At which biaxial strain in the (010) plane does Si3GeO8 (P2/m) have a minimum direct gap of 4.04 eV, within 0.03 eV? We answer this question with PBE calculations in GPAW. The crystal structures come from an earlier relaxation with PBEsol. We can only run the calculations at -2, -1, 0, +1 and +2 %.

The search starts at 0 %, where the result is 3.91 eV. Because the result is too low and one run gives no direction, we add a run at +2 %, which yields 3.65 eV. A straight line through the last two runs reaches the target at about -1.0 %. The nearest available setting is -1 %, which gives 4.06 eV. The search stops here, with three runs in total, because this value matches 4.04 eV closely enough.